At which biaxial strain in the (110) plane does the density of InBN2 (P-4m2) reach 6.128 g/cm³, within 0.005 g/cm³? We answer this with SevenNet-0 calculations in SevenNet 0.13.0. The calculations can be set up for the following settings and no others: -1, -0.5, 0, +0.5 and +1 %.

At 0 %, the first calculation yields 6.177 g/cm³.

It is known that stretching a crystal usually lowers its density. The value so far is too high, so the next run uses +0.5 %, with a result of 6.152 g/cm³.

From the last two runs, a linear estimate gives roughly +0.98 %. The nearest setting is +1 %, with a result of 6.126 g/cm³.

This falls within the tolerance. The search is complete after three runs.